**A search among crystals that contain zirconium for a given minimum direct gap**

The goal is a minimum direct gap of 2.65 eV, within 0.10 eV, among 13 crystals that contain zirconium. The candidates are calculated one by one with PBEsol in GPAW. We start from the mean nearest-neighbour distance of each candidate, which earlier calculations provide, as shown in the following table.

```
candidate,structure,mean nearest-neighbour distance (Å)
CsZr2BiO6,P4/mmm,2.223
ZrO2,P2_1/c,2.078
ZrHf3O8,Amm2,2.073
Ca2ZrSnO6,P4/mmm,2.180
BaZrHfSnO6,I-4,2.203
Zr2HfSiC4,P3m1,2.066
MgZr2O5,Cmcm,2.017
ZrSi2GeO8,C2,1.673
Zr3HfS8,Pm,2.549
ZrGe2O6,C222,1.776
ZrSi3O8,P3m1,1.648
BaZrAl2O6,P4/mmm,2.001
Zr3SiO8,Cmmm,1.925
```

To pick candidates, we rely on what earlier results for crystals that contain zirconium show: those with a larger mean nearest-neighbour distance mostly have a smaller minimum direct gap.

The first candidate is ZrSi3O8, and its minimum direct gap comes out as 4.71 eV.

The target lies below this value. The next crystal should have a larger mean nearest-neighbour distance, and MgZr2O5, at 2.017 Å, is chosen. Its result is 4.46 eV.

Because the result is too high, we choose CsZr2BiO6 next, whose mean nearest-neighbour distance of 2.223 Å is larger. Its value is 2.59 eV.

With this result the search is complete, as this crystal is the one we set out to find.